At which share of Se replaced by S does the density of Mg3ZnSe4 (Cm) come to 3.4 g/cm³, within 0.1 g/cm³? This is determined with PET-OMAD-S in UPET. No settings other than 0, 25, 50, 75 and 100 % were considered in the runs.

A first run at 0 % gives 3.7 g/cm³.

A value that is too high was obtained in the first run, which used the extreme setting. Only one side is therefore left, and 25 % is run next, giving 3.5 g/cm³.

This is within the tolerance, and the search is ended.